# Picking a candidate from crystals of space group P2_1 by minimum direct gap

Among 8 crystals of space group P2_1, we want one whose minimum direct gap is 3.69 eV, within 0.06 eV. The minimum direct gap is calculated for each candidate in turn, with SCAN in VASP. All structures used here come from an earlier relaxation with PBE. Here is the known mean atomic mass for every candidate.

```
candidate  mean atomic mass (u)
Hf2S3O                     78.2
SnSiO4                     35.1
SiCO4                      17.3
ScTaO4                     48.3
YTaO4                      55.6
HfTiO4                     48.4
LuTaO4                     70.0
SiGeO4                     27.5
```

The choice is guided by earlier results for crystals of space group P2_1, where a higher mean atomic mass usually came with a smaller minimum direct gap.

Starting with SiCO4, we get a minimum direct gap of 6.50 eV. Since the value is too high, we try YTaO4, which has a higher mean atomic mass of 55.6 u. Result: 3.73 eV. The search is done, since this crystal is the match. Total: two runs.